I looked for one of 13 zinc-doped crystals with a change in volume per atom of −3.46 % within 0.20 %, calculating the candidates one by one with r2SCAN+D3(BJ) in the unnamed code.

Earlier calculations already give us the distance to the site's neighbours for every candidate, listed here:

```
candidate    crystal structure                      defect  mean distance to neighbours (Å)
HfS2                 CdI2 type  Zn-doped, cell of 27 atoms                             2.54
InSe                       R3m  Zn-doped, cell of 28 atoms                             2.80
Al3GaP2N2                 P3m1  Zn-doped, cell of 32 atoms                             2.11
CuBS2                    I-42d  Zn-doped, cell of 40 atoms                             2.30
GaInCuAgSe4                I-4  Zn-doped, cell of 32 atoms                             2.46
GaInAs2                   P3m1  Zn-doped, cell of 32 atoms                             2.43
InB2N3                    P3m1  Zn-doped, cell of 48 atoms                             1.96
BP                    wurtzite  Zn-doped, cell of 72 atoms                             2.17
Ga3InCu4O8                P2/m  Zn-doped, cell of 32 atoms                             1.92
GaIn3AsP3                   Cm  Zn-doped, cell of 32 atoms                             2.39
CdCu2SiS4               Pmn2_1  Zn-doped, cell of 32 atoms                             2.36
TiAl2O5                   Cmcm  Zn-doped, cell of 48 atoms                             2.02
Al4Se3S                   P3m1  Zn-doped, cell of 32 atoms                             2.46
```

Among zinc-doped crystals, a larger distance to the site's neighbours usually goes with a smaller change in volume per atom, at least in earlier results. That steered which candidates I picked.

First up was Zn-doped InB2N3, at −2.34 %.

With the result too high, I turned to Zn-doped Al3GaP2N2, which has a larger distance to the site's neighbours (2.11 Å), and obtained −0.78 %.

The result for Zn-doped Al3GaP2N2 moved away from the target, against the rule of thumb, so the distance to the site's neighbours is clearly not all that counts. Since the result is above the target, I picked Zn-doped HfS2, whose distance to the site's neighbours is larger, at 2.54 Å. It came out at −3.00 %.

Being above the target, this pointed towards a larger distance to the site's neighbours, so I took Zn-doped InSe next, with a distance to the site's neighbours of 2.80 Å, and got −3.51 %.

So this is the crystal in question, and the search ended after four runs.